# Finding among films with (11-20) faces a crystal with a target ionisation energy

The target was an ionisation energy of 5.088 eV, with a tolerance of 0.090 eV, and the candidates were 12 films with (11-20) faces. Each run used HSE06@PBE in GPAW and covered a single candidate. Before these calculations, the crystal structures had been relaxed with PBE. The table below lists the band gap of each candidate, taken from earlier calculations.

```
candidate        crystal structure    film  band gap (eV)
BP(11-20)                 wurtzite   4.8 Å            1.0
InAlSb2(11-20)                 R3m   6.8 Å            0.6
MgZnO2(11-20)                 P3m1   9.9 Å            3.8
Y2Te2O(11-20)                P-6m2   4.0 Å            1.7
GaInAsP(11-20)                 R3m  12.4 Å            1.5
MgHgS2(11-20)                  R3m   4.1 Å            3.5
Cd2SeS(11-20)                  R3m   6.4 Å            2.4
AlInAs2(11-20)                 R3m   6.3 Å            1.0
AlGaSbAs(11-20)                R3m  10.6 Å            1.1
Mg3ZnO4(11-20)                P3m1   4.9 Å            3.9
BaCO3(11-20)                   R3m  10.8 Å            5.6
AlGaO3(11-20)                  R-3   9.9 Å            3.9
```

For films with (11-20) faces, earlier results indicated that a larger band gap mostly went with a higher ionisation energy. We used this to choose among the candidates.

A first run was made for AlInAs2(11-20), giving 5.500 eV.

Since the last result was too high, a candidate with a smaller band gap was taken. For InAlSb2(11-20) (0.6 eV), 5.035 eV was obtained.

With the value inside the tolerance around the target of 5.088 eV, this crystal was the answer, found after two runs.